The aim is to find the thickness of a film with (10-10) faces that brings the minimum direct gap of BP (wurtzite) to 1.730 eV, within 0.020 eV. This is done by a sequence of calculations with r2SCAN in VASP. The settings open to calculation are restricted to 8.3, 11, 13.8 and 16.5 Å.

The starting point is 8.3 Å, for which 1.988 eV is found. A value that is too high was obtained in the first run, which used the end point of the range of settings. The remaining settings all lie on one side of it, and 13.8 Å is taken next. It gives 1.679 eV. As the target lies between the results for 8.3 Å and 13.8 Å, the setting 11 Å is taken in between, where 1.739 eV is obtained. Since this falls within the tolerance, the search is complete, three runs having been made.